### WMoSe4 (P2_1/m): finding the strain along [100] under uniaxial stress that gives a chosen density

The target is a density of 8.163 g/cm³ for WMoSe4 (P2_1/m), to within 0.008 g/cm³. Runs with PBE+D3(BJ) in VASP 6.6.1 at different values of the strain along [100] under uniaxial stress are used to locate it. We were able to run the calculations at -2.4, -1.2, 0, +1.2 and +2.4 %, and at no other settings.

At 0 %, the starting point, the result is 8.116 g/cm³.

Because stretching a crystal usually lowers its density, a result that is too low tells us which side of the range to try next. We therefore choose -1.2 % and obtain 8.162 g/cm³.

The run at -1.2 % gives 8.162 g/cm³, which meets the target of 8.163 g/cm³. In total, two runs were needed.